Finding the strain along [001] under uniaxial stress that gives CuAg (P4/mmm) the wanted transverse strain

I looked for the strain along [001] under uniaxial stress at which CuAg (P4/mmm) has a transverse strain of 1.1 %, allowing 0.2 % either way, using r2SCAN in VASP 6.6.1. Only the settings -3, -1.5, +1.5 and +3 % can be run, and no values in between.

The calculation at +3 %, the first of the series, gave −1.1 %.

It is known that a crystal that is stretched in one direction usually shrinks across it. As the value was too low, the next run used −1.5 %, and the result was 0.6 %.

A linear estimate based on the last two runs gives about −2.8 %, so I took the nearest available setting, −3 %. It gave 1.4 %.

I was not able to find a setting that reaches the target. The results for −3 % and −1.5 %, which are adjacent among the available settings, bracket 1.1 % without either being within the tolerance. The closest result is that of −3 %, 1.4 %. On a straight line between the two, the target would be reached at about −2.4 %.